We look for the share of S replaced by Se that brings the refractive index of TaCu3S4 (P-43m) to 2.487, allowing a tolerance of 0.009. The calculations use PBE in VASP 6.6.1. Since calculations could be done at 0, 25, 50, 75 and 100 % only, the question must be answered among these values.

We begin at 75 % and obtain 2.578. We are above the target, but one result is not enough to fix the direction. A run at 100 % gives 2.615. The linear estimate from the last two runs is about 14 %. The nearest setting we can use is 25 %, giving 2.490. That is close enough to 2.487, and the search stops after three runs.

The complete sequence of runs is set out in the following table.

| share replaced (%) | long-wavelength refractive index |
|---|---|
| 75 | 2.578 |
| 100 | 2.615 |
| 25 | 2.490 |